To find the thickness of a film with (100) faces at which SiGeN2O (P2_1) has an electron affinity of 4.112 eV within 0.020 eV, runs at several settings are calculated with PBE+D3(BJ) in SIESTA. Before these calculations, the structures were relaxed with a different method, PBEsol. Calculations are available only at 4.8, 9.6, 14.4 and 19.2 Å.

A first run at 9.6 Å yields 3.845 eV.

Too low so far. A second run at 4.8 Å is needed to see which way to go, and it gives 4.111 eV.

The result is within the tolerance, and with that the search is complete after two runs.